We want a crystal with a minimum optical phonon frequency of 47.3 cm⁻¹, within 4.0 cm⁻¹, from a list of 10 crystals that contain indium. Method: r2SCAN, program: unnamed code, one candidate per run. Each candidate's volume per atom is known from previous calculations and listed below.

| candidate | structure | volume per atom (Å³) |
|---|---|---|
| TaInS2 | P6_3/mmc | 20.999 |
| AlIn3O6 | R3 | 11.524 |
| GaIn3Sb4 | R3m | 33.650 |
| In4SbAsP2 | R3m | 28.690 |
| AlIn2Sb2As | P3m1 | 30.926 |
| Sc3AlIn2N6 | P31m | 13.903 |
| In4AsP3 | Amm2 | 26.416 |
| CuInS2 | I-42d | 21.211 |
| Ga2InSb3 | C222 | 30.871 |
| Al3InN4 | Amm2 | 11.633 |

Earlier work on crystals that contain indium suggests a rule of thumb: where the volume per atom is larger, the minimum optical phonon frequency is mostly lower. We follow it here.

1. The first run is Sc3AlIn2N6, giving 133.2 cm⁻¹.
2. Too high, so we chose Ga2InSb3, with a larger volume per atom of 30.871 Å³. It gives 46.3 cm⁻¹.

That settles it: this is the crystal we were looking for.